### Searching crystals of space group P4/mmm for a target formation energy

In this exercise, the formation energy of 12 crystals of space group P4/mmm is calculated one candidate at a time, using PBE in VASP, until one comes within 0.090 eV/atom of -2.112 eV/atom.

For every candidate, the mean atomic mass is already known and is given in the following table.

```
candidate,mean atomic mass (u)
In3Ag,113.1
La2TlCdAg4,128.3
MnAl2Fe,41.2
BaZr2PbO6,62.3
MgVSO2,27.9
La2ZnAg,112.8
Hg2TeSe,151.9
ScAlAs2,55.4
PrVSO2,51.2
Na2ClF,25.1
Ba2NbPO6,49.5
Fe5Pd3Rh2,80.4
```

To guide the choice, we rely on earlier results for crystals of space group P4/mmm: where the mean atomic mass is higher, the formation energy is mostly higher as well.

First, MgVSO2 is calculated, giving a formation energy of -1.720 eV/atom. To bring the value down, we pick a crystal with a lower mean atomic mass: Na2ClF, at 25.1 u. This gives -2.157 eV/atom. As this falls within the tolerance, the search ends with this crystal, after two runs in total.